## Pressure as a handle on the lattice parameter a of TiAl3 (I4/mmm)

At which pressure does the lattice parameter a of TiAl3 (I4/mmm) reach 3.7521 Å, to within 0.0040 Å? We answer this with PBEsol calculations in the unnamed code. Keep in mind that runs can be done only at 0, 3, 6 and 9 GPa.

Our first run is at 0 GPa. It yields 3.8149 Å. So far the result is too high, and pressure usually shortens the lattice parameters. That points to 3 GPa as the next setting. It gives 3.7834 Å.

A straight line through the last two runs reaches the target at about 6.0 GPa. The nearest available setting is 6 GPa, which gives 3.7548 Å. That is within the tolerance, which ends the search after three runs.